# Searching crystals of space group R3m for a target mean nearest-neighbour distance

Which of 12 crystals of space group R3m has a mean nearest-neighbour distance of 2.11 Å, within 0.03 Å? We calculate the mean nearest-neighbour distance for one candidate at a time with PBE in Quantum ESPRESSO. The following table gives the known mean atomic mass for each candidate.

```
candidate    mean atomic mass (u)
InAuSb2                     138.8
TaMoSiC                      79.2
Y2ZnO4                       43.9
AlBAs2                       46.9
MgZn2Cd2Te5                 101.8
ScGa2InN4                    44.4
HfTi3WC5                     56.6
CaMgPI                       55.6
Cd4SnTeSe4                  101.2
BiSb                        165.4
ZrNbSiC                      56.1
SrCaPt3O8                    64.7
```

The search is guided by earlier results for crystals of space group R3m: where the mean atomic mass is higher, the mean nearest-neighbour distance is mostly larger too.

Starting with CaMgPI, we get 2.83 Å. This is too high, so the next candidate has a lower mean atomic mass: Y2ZnO4, with 43.9 u. It gives 2.12 Å. This is the crystal the search was looking for.